**Which biaxial strain in the (0001) plane yields the wanted minimum direct gap in AlInAsP (R3m)**

The goal is the biaxial strain in the (0001) plane at which AlInAsP (R3m) has a minimum direct gap of 0.826 eV, to within 0.030 eV. Each run uses WC in Elk. The structures were relaxed beforehand with r2SCAN. Only 0, +1, +2 and +3 % are open to calculation.

Start at +1 %. This gives 1.020 eV.
The value is too high, and one point gives no direction. A second run at 0 % gives 1.085 eV.
The last step went the wrong way. So we try +2 %, on the other side, and get 0.910 eV.
A linear estimate from the last two points gives about +3.0 %. We run the closest available setting, +3 %, and get 0.758 eV.
Between +2 % and +3 % there is no further setting to try. Their results enclose 0.826 eV but lie outside the tolerance. +3 % comes closest, with 0.758 eV. Interpolating gives roughly +2.6 %.